This search determines the biaxial strain in the (0001) plane that brings the band gap of Al5BN6 (R3) to 4.37 eV, within 0.02 eV. Calculations use PBEsol and are performed in SIESTA. Runs are available only at the following settings: -0.5, 0, +0.5 and +1 %.

Starting at 0 %, the result is 4.41 eV. This is above the target. One run does not show in which direction to move, so a second run is made at +1 %. It gives 4.21 eV.

Bracket: 0 % to +1 %. Next setting: +0.5 %. Result: 4.31 eV. The search ends without a setting that satisfies the tolerance. Adjacent settings 0 % and +0.5 % bracket the target of 4.37 eV, but both miss it by more than the tolerance. 0 % comes closest, with 4.41 eV. By linear interpolation, the target would be reached at about +0.20 %.

Summary of all runs, in the order carried out:

```
strain (%)	band gap (eV)
0	4.41
1	4.21
0.5	4.31
```